The question was which of 13 crystals that contain calcium had a volume per atom of 15.386 Å³, within 0.800 Å³. The volume per atom was calculated for one candidate at a time with PET-MAD-S 1.6 in UPET. The following table gives the known mean atomic mass of each candidate.

\begin{tabular}{lrr}
\hline
candidate & structure & mean atomic mass (u) \\
\hline
CaMgZn2Sn2Se8 & C2 & 76.0 \\
Cs2CaZnBr6 & Fm-3m & 85.1 \\
Ca3NF3 & Pm-3m & 27.3 \\
SrCaHf2O6 & I-42m & 58.1 \\
CaBPF10 & P-62m & 20.9 \\
CaHF & half-Heusler & 20.0 \\
BaCaZrHfO6 & F-43m & 54.3 \\
Ca2AsI & P3m1 & 70.5 \\
Ca4InBi & P4mm & 80.7 \\
CaWSe4 & I4\_1/a & 90.0 \\
Ca3Zr3Sn2C2 & P-4m2 & 65.5 \\
CaIn2P2 & P6\_3/mmc & 66.3 \\
CaZn2BiP & Pmmm & 82.2 \\
\hline
\end{tabular}

The choice of candidates followed earlier results for crystals that contain calcium, in which a higher mean atomic mass mostly came with a larger volume per atom.

1. The search began with Ca4InBi, which gave 33.649 Å³.
2. The value lay above the target, so Ca3NF3, with a lower mean atomic mass (27.3 u), followed. It gave 15.708 Å³.

This was the crystal sought, and the search ended after two runs.